The question is at which biaxial strain in the (0001) plane the band gap of SiO2 (P6_422) reaches 7.95 eV, within 0.02 eV. Calculations with PBE0@PBE in GPAW answer it. The geometries come from an earlier relaxation with PBE, a separate method. Calculations are available only at 0, +1.5, +3 and +4.5 %.

A first calculation at 0 % yields 8.14 eV.
With the starting setting at the edge of what is available and its result above the target, the search can only proceed in one direction. It moves to +1.5 %, where the calculation returns 8.09 eV.
A straight line through the last two runs reaches the target at about +5.7 %. The nearest available setting is +4.5 %. It gives 7.88 eV.
By a linear estimate, the target lies at about +3.5 %. We take the nearest available setting, +3 %. The result is 8.00 eV.
The settings +3 % and +4.5 % are neighbours. The target of 7.95 eV lies between their results. Neither result is within the tolerance. The closer one comes from +3 %, with 8.00 eV. A straight line between the two results reaches the target at about +3.6 %.